In this example we have 14 crystals that contain vanadium and want to find one whose maximum atomic spin moment is 1.8 μB, within 0.1 μB. The maximum atomic spin moment is calculated for one candidate at a time, using r2SCAN in the unnamed plane-wave code. Before these calculations, the crystal structures had already been relaxed with a different method, PBE+D3(BJ).

Earlier calculations have already provided the density of states near the Fermi level for every candidate, as shown in the table below.

```
candidate          DOS within 0.2 eV of the Fermi level (states/eV per atom)
LaVTe2Se2 (P-6m2)                                                      0.441
VWSeS3 (P3m1)                                                          0.097
ZrVS4 (P-6m2)                                                          0.164
ScVI6 (P-31m)                                                          0.699
VS2 (Imma)                                                             0.269
VSe2 (CdI2 type)                                                       0.422
ScVF6 (P-31m)                                                          0.702
VSnSe4 (P3m1)                                                          0.423
VMoTeS3 (P3m1)                                                         0.266
VPtS4 (P2/m)                                                           0.432
VMoS4 (P-6m2)                                                          0.137
ScVTe2Se2 (P-6m2)                                                      0.528
ScVBr6 (P-31m)                                                         0.671
ScVCl6 (P-31m)                                                         0.681
```

A helpful pattern comes from earlier results for crystals that contain vanadium: when the density of states near the Fermi level is higher, the maximum atomic spin moment is mostly larger too. We use this to decide where to look.

To get started, we calculate VS2 and obtain 1.1 μB. Since the result is too low, the next candidate should have a higher density of states near the Fermi level. ScVBr6, at 0.671 states/eV per atom, gives 1.8 μB. That is close enough to 1.8 μB, which makes this crystal the one we wanted. We needed two runs to find it.